Target: a mean nearest-neighbour distance of 2.7384 Å ± 0.0020 Å for ReW (Cmmm). Setting varied: biaxial strain in the (100) plane. Method: PBE in SIESTA. Runs are available only at -2, -1, 0, +1 and +2 %.

At 0 %, the starting point, the result is 2.7217 Å. The last result is too low. Given that stretching a crystal usually moves its atoms apart, the search continues with +2 %. The result there is 2.7382 Å. This is within the tolerance, and the search ends.